Screening of crystals that contain tin for a chosen maximum zone-centre phonon frequency without LO shift

Which of 13 crystals that contain tin reaches a maximum zone-centre phonon frequency without LO shift of 258.06 cm⁻¹? A deviation of up to 20.00 cm⁻¹ is accepted. The candidates are calculated one after the other, using PET-MAD-S 1.6+D3(BJ) in UPET 0.3.1.

The following table gives the volume per atom of the candidates. These values come from earlier calculations.

```
candidate,structure,volume per atom (Å³)
SnSeS,P-3m1,24.43
Na2MoSnO6,R-3,11.53
HfSn3SeS7,P3m1,23.26
MoSnS4,P-6m2,20.09
W2SnSe2S4,Cm,20.64
CsRbSnF6,P3m1,17.70
K2SnPbICl5,Pmmm,36.75
GeSn2Se4S2,Cm,23.85
HfSiSn2O8,Cmmm,10.95
Ba2SnPbH8,P4mm,15.33
PtSnS4,P2/m,20.72
ZrSnSe3S,Cm,25.41
TiSnSe3S,P3m1,23.30
```

Among crystals that contain tin, a larger volume per atom mostly goes with a lower maximum zone-centre phonon frequency without LO shift. Earlier results show this. The search uses it as a guide.

The first candidate is CsRbSnF6. Its maximum zone-centre phonon frequency without LO shift comes out as 553.81 cm⁻¹. Since the value is too high, GeSn2Se4S2 follows. Its volume per atom of 23.85 Å³ is larger. The calculation gives 322.10 cm⁻¹. The last two results define a straight line. It reaches the target near a volume per atom of 25.55 Å³. ZrSnSe3S is the nearest candidate left, at 25.41 Å³. It gives 307.12 cm⁻¹. The last result is too high. A crystal with a larger volume per atom is next. This is K2SnPbICl5, with a volume per atom of 36.75 Å³. It gives 266.35 cm⁻¹. This crystal is the one sought. The search ends after four runs.